The aim is to find the strain along the line at right angles to a shortest lattice vector under uniaxial stress that brings the band gap of WS2 (single layer) to 1.70 eV, to within 0.01 eV. Each run is a calculation with PBEsol in Quantum ESPRESSO. Calculations are available only at 0, +0.8, +1.6 and +3.2 %.

A first run at 0 % yields 1.94 eV.

The search began at the end of the range of settings, where the result came out too high. This leaves settings on one side only. With +0.8 % the calculation gives 1.89 eV.

On a straight line through the last two runs, the target falls at roughly +3.84 %. The next run is therefore at +3.2 %, which gives 1.71 eV.

The result is within the tolerance, and with that the search is complete after three runs.

Each of the runs described so far appears in the table below, in the order in which it was carried out.

| strain (%) | band gap (eV) |
|---|---|
| 0 | 1.94 |
| 0.8 | 1.89 |
| 3.2 | 1.71 |